The task: find, among 15 crystals that contain cadmium, a crystal whose minimum direct gap comes within 0.04 eV of 0.73 eV. GPAW computes one candidate after the other with PBEsol+D3(BJ). The atomic positions and cell shapes are relaxed beforehand with r2SCAN.

We already know the mean atomic mass for all candidates. Here are the values.

| candidate | structure | mean atomic mass (u) |
|---|---|---|
| CdSbS2Br | C2/m | 75.64 |
| CdS | P6_3mc | 72.23 |
| MgCd5SeS5 | P31m | 68.80 |
| Cd5HgSeS5 | P31m | 83.49 |
| ZnAl4CdSe8 | C2 | 65.53 |
| CdO2 | Pa-3 | 48.14 |
| MgCd5Se3S3 | P3m1 | 76.62 |
| ZnCdTe2 | Cm | 108.25 |
| Zn2CdTe2Se | Cm | 96.22 |
| MgCd2Te3 | Imm2 | 105.32 |
| CdCu2SiSe4 | I-42m | 72.93 |
| ZnCdSe2 | P3m1 | 83.93 |
| ZnCd3Se4 | Pm | 89.81 |
| ZnGa2In2CdO8 | Pm | 48.20 |
| ZnCdSn2O6 | R3 | 51.12 |

For crystals that contain cadmium, earlier results link the two properties in opposite directions: where the mean atomic mass is higher, the minimum direct gap is mostly smaller. That pattern steers the search. MgCd2Te3 goes first, with a minimum direct gap of 1.10 eV. Since the value lies above the target, we choose ZnCdTe2 for its higher mean atomic mass, 108.25 u. Its result is 0.76 eV. That matches the target of 0.73 eV, and the search ends after two runs.